Locating the biaxial strain in its plane that gives Re2WMo2S10 (single layer) a chosen electron affinity

Target: an electron affinity of 4.420 eV for Re2WMo2S10 (single layer), within 0.008 eV. The setting varied is biaxial strain in its plane, and each run uses PBE in the unnamed plane-wave code. The choice of setting is confined to 0, +1.2, +2.4 and +3.6 %.

The search starts at +3.6 %, which gives 4.529 eV. The first run used a setting at one end of the available range, and its value was too high. Only settings on one side therefore remain, and the next is +2.4 %, which gives 4.422 eV. That is close enough to 4.420 eV, and the search finishes here.